The biaxial strain in the (001) plane is sought at which PtS (P4_2/mmc) has a density of 9.925 g/cm³, with a tolerance of 0.030 g/cm³. Calculations with PET-OMat-S in UPET decide the question. Calculations are available only at the following settings: -4.5, -3, -1.5 and 0 %.

At -1.5 % the calculation yields 10.094 g/cm³. The current result is too high, and stretching a crystal usually lowers its density. The search therefore moves to 0 %. Result: 9.918 g/cm³.

With this result the target of 9.925 g/cm³ is reached within the tolerance, and the search stops. An interpolation between the runs puts the setting that gives exactly 9.925 g/cm³ near -0.06 %.